Tuning the Young's modulus of Na6CdCl8 (Fm-3m) through the share of Na replaced by Li

The aim of this part of the work was to locate the share of Na replaced by Li for which the Young's modulus of Na6CdCl8 (Fm-3m) equals 40.20 GPa within a tolerance of 0.50 GPa. The calculations were carried out with PBE in GPAW 26.7.0. Since runs are possible only at 0, 66.7, 83.3 and 100 %, the answer is restricted to these values.

We began at 83.3 %, where the calculation yields 36.12 GPa. The value is below the target, but a single point cannot reveal which way to move, so a further calculation at 100 % was performed. It gives 39.85 GPa. This is close enough to the target of 40.20 GPa to fall within the tolerance, which ended the search.